Using PBEsol in Quantum ESPRESSO, candidates from 14 crystals of space group P-3m1 are calculated one after another until one has a density of 7.84 g/cm³, within 0.20 g/cm³.

Each candidate's mean atomic mass is known beforehand, as listed below.

\begin{tabular}{lr}
\hline
candidate & mean atomic mass (u) \\
\hline
BaMg2P2 & 50 \\
Au2Ge2Te5 & 131 \\
NbMo2N3 & 54 \\
Nb3CO2 & 54 \\
Ba3Ta2PbO9 & 75 \\
Zn2Al3 & 42 \\
SrCa2N2 & 39 \\
TaNb2N3 & 68 \\
Ba2SrHg3 & 161 \\
ZrRu2N3 & 56 \\
Sc3GaCu4O8 & 37 \\
CaCd2P2 & 65 \\
YAl2Si2 & 40 \\
CdCu2SiO4 & 41 \\
\hline
\end{tabular}

Earlier results for crystals of space group P-3m1 show that those with a higher mean atomic mass mostly have a higher density. This guides the choice here. For YAl2Si2, the first candidate, the result is 3.37 g/cm³. Too low. Next comes Au2Ge2Te5, with a higher mean atomic mass of 131 u, giving 8.76 g/cm³. Above the target. A lower mean atomic mass is tried with Ba3Ta2PbO9 (75 u), which gives 7.96 g/cm³. With this result the search is complete: this crystal meets 7.84 g/cm³.